**Share of Nb replaced by Ta as a control on the bulk modulus of Nb (bcc)**

This search looks for the share of Nb replaced by Ta that brings the bulk modulus of Nb (bcc) to 183.05 GPa within 1.00 GPa. All runs use PBE in GPAW 26.7.0. Runs are possible at 0, 25, 50, 75 and 100 % only, so the answer has to be one of these settings.

The first run, at 0 %, gives 170.42 GPa.

With the first setting already at the limit of the range and its result too low, every remaining candidate lies on one side. Next in line is 50 %, with a result of 182.81 GPa.

With this value inside the tolerance, the search stops after two runs.